The aim is to find the strain along [11-20] under uniaxial stress at which InGaZnO4 (R3m) has a mean nearest-neighbour distance of 2.0078 Å, to within 0.0005 Å. Calculations were carried out with PET-OMat-S in UPET. Runs can be carried out at -4.5, -3, -1.5 and 0 % and at no other settings.

A first calculation at 0 % gives a value of 2.0116 Å.

The result up to this point is too high. Given that stretching a crystal usually moves its atoms apart, the setting −3 % is taken next, and it gives 2.0043 Å.

Fitting a straight line to the two most recent points suggests about −1.6 %. The closest setting that can be used is −1.5 %, where the result is 2.0078 Å.

This agrees with the target of 2.0078 Å within the tolerance, and the search ends after three runs.